Question: which of 15 crystals that contain oxygen has a band gap of 2.9 eV, within 0.2 eV? We calculate the band gap one candidate at a time, using LDA in CP2K. Known values of mean atomic mass for the candidates:

```
candidate,mean atomic mass (u)
CoPO3 (P4mm),27.58
ZnSnO3 (R-3),46.42
CuBiSeO (P4/nmm),91.87
NaBiO3 (R-3),55.99
SnO2 (Pbcn),50.24
B3SbO6 (C2),25.02
ZnCdC2O6 (R-3),29.78
CdSnO2 (P2_1/m),65.78
SiO2 (R32),20.03
AlGaO3 (I4/mcm),28.94
TiZn2SnO6 (R3),39.33
La2Ti2O7 (Fd-3m),44.14
RbTlO2 (R-3m),80.46
LaSn2O6 (I-42m),52.48
AlGaO3 (R3c),28.94
```

Among crystals that contain oxygen, a higher mean atomic mass mostly goes with a smaller band gap. This comes from earlier results. It helps us pick the next candidate.

Candidate 1 is CuBiSeO. It gives 0.2 eV. Below target. The next choice is CdSnO2, with a lower mean atomic mass of 65.78 u. Its result is 0.4 eV. Since the value is too low, we look for a lower mean atomic mass. La2Ti2O7 has 44.14 u. It gives 2.9 eV. This crystal matches the target within the tolerance. The search is done.